It was to be found at which pressure the maximum zone-centre phonon frequency without LO shift of SrS (rock salt) comes to 193.25 cm⁻¹, within 1.00 cm⁻¹. For this, calculations were run with PBEsol in VASP. No runs can be made at settings other than 0, 1, 2, 3 and 4 GPa.

The first run, at 0 GPa, gave 185.25 cm⁻¹. Since the first run already used an extreme setting and its value came out too low, the search could only continue in one direction. The next run was made at 1 GPa, which gave 192.58 cm⁻¹. With this result the target of 193.25 cm⁻¹ is reached within the tolerance, and the search was ended after two runs.